## Finding the biaxial strain in the plane normal to [001] that gives AlP (zinc blende) a chosen minimum direct gap

The question is this. At what biaxial strain in the plane normal to [001] does the minimum direct gap of AlP (zinc blende) reach 3.83 eV, within 0.02 eV? We answer it with r2SCAN calculations in the unnamed code. Only a fixed set of settings is allowed: 0, +0.44, +1.86, +2.49 and +3.1 %.

To begin, we take 0 %. This yields 3.91 eV.

The first setting was the outermost one available. Its value was too high. So the remaining choices all lie on one side. We try +1.86 % next and obtain 3.62 eV.

A linear estimate from the last two points puts the target near +0.51 %. We run at +0.44 %, the closest setting on offer, and get 3.84 eV.

This is within the tolerance, so the search ends.